This section asks what strain along [0001] under uniaxial stress brings the volume per atom of Zr2Hf2C3N (R3m) to 12.697 Å³. A tolerance of 0.010 Å³ applies, and the calculations use MACE-MPA-0 in MACE. Calculations are available only at 0, +1, +2 and +3 %.

The initial run is made at 0 % and gives 12.622 Å³.
Because stretching a crystal usually gives it more volume, the search can respond to a value that is too low in a definite way. It continues with +1 %. That run gives 12.694 Å³.
With this value the target is reached within the tolerance. The search is complete.